At which share of Si replaced by C does the shear modulus of Si (diamond) come to 63.14 GPa, within 20.00 GPa? This was determined from LDA calculations in SIESTA 5.4.2. Within this study, runs can be made at 0, 62.5, 75 and 100 % and at no other setting.

Starting from 75 %, we obtain 272.42 GPa. A second run at 62.5 %, made because the first value was too high and the direction not yet known, yields 227.18 GPa.

Linear estimation from the last two results places the target near 17 %, so we ran 0 %, which yields 63.57 GPa. Since this result is within the tolerance, no further runs were needed. In total, the search took three runs.